The task is to find the pressure at which TaVO5 (Pm) has a lattice parameter c of 6.3054 Å, within 0.0300 Å, using PBE calculations in GPAW. Runs are possible at 0, 5, 10 and 15 GPa, and at no other settings.

A first calculation is made at 10 GPa. It returns 6.1231 Å.

The result so far is too low, and physics points the way: pressure usually shortens the lattice parameters. Moving accordingly to 5 GPa gives 6.2952 Å. That is within the tolerance, so the search ends after two runs.